Which of the strontium vacancies reaches a target defect formation energy

Among 8 strontium vacancies, we look for a defect formation energy of 7.847 eV within 0.200 eV, computing each candidate with PBE in GPAW.

We take the outward shift of the neighbours of each candidate from earlier calculations and collect it in the table below.

```
candidate  crystal structure                        defect  mean outward shift of neighbours (Å)
SrGa2H2                P-3m1  Sr vacancy, cell of 29 atoms                                  0.06
Sr2ZrSnO6               I4/m  Sr vacancy, cell of 29 atoms                                  0.13
BaSrF4                Pmn2_1  Sr vacancy, cell of 23 atoms                                  0.24
SrI2                fluorite  Sr vacancy, cell of 23 atoms                                  0.12
SrGe2              CdI2 type  Sr vacancy, cell of 26 atoms                                 -0.02
SrLi4               P6_3/mmc  Sr vacancy, cell of 29 atoms                                  0.00
SrCaBr4                 R-3m  Sr vacancy, cell of 23 atoms                                  0.11
SrS                rock salt  Sr vacancy, cell of 31 atoms                                  0.11
```

For strontium vacancies, earlier results link a larger outward shift of the neighbours with a higher defect formation energy in most cases. The next choice relies on this.

The search opens with the Sr vacancy in Sr2ZrSnO6. Its defect formation energy is 8.686 eV.

To lower the result, we pick the Sr vacancy in SrCaBr4, whose outward shift of the neighbours is smaller at 0.11 Å. The calculation gives 7.962 eV.

We accept the Sr vacancy in SrCaBr4, which gives 7.962 eV and thus meets the target after two runs.